### Tuning the transverse strain of Mo3Sb7 (Im-3m) through the strain along [001] under uniaxial stress

This section searches for the strain along [001] under uniaxial stress at which Mo3Sb7 (Im-3m) has a transverse strain of 0.331 %, within 0.060 %. The runs use PBEsol in VASP. No values are stored for settings other than -2, -1, +1 and +2 %.

At +2 %, the starting run gives −0.628 %. The value so far is too low. Since a crystal that is stretched in one direction usually shrinks across it, the next run uses +1 %, which gives −0.323 %.

By a linear estimate from the last two runs, the target lies at about −1.1 %. Running at −1 %, the nearest available setting, gives 0.324 %. That result is close enough to 0.331 %, and the search stops after three runs.